**La2SO2 (P-3m1): locating a target density as a function of strain along [0001] under uniaxial stress**

This search addresses the strain along [0001] under uniaxial stress at which La2SO2 (P-3m1) attains a density of 5.976 g/cm³ (tolerance 0.006 g/cm³), using VASP 6.6.1 at the PBEsol level. The accessible settings were limited to -2.4, -1.2, 0, +1.2 and +2.4 %, and no intermediate values were considered.

At 0 %, a value of 5.916 g/cm³ is obtained. Because stretching a crystal usually lowers its density and the current value was too low, -1.2 % was chosen for the next run, giving 5.946 g/cm³. The target is estimated at roughly -2.4 % by a straight line through the last two points. The calculation is performed at the nearest available setting, -2.4 %, giving 5.974 g/cm³. With this value, the target of 5.976 g/cm³ is reached within the tolerance after three runs, and the search was stopped.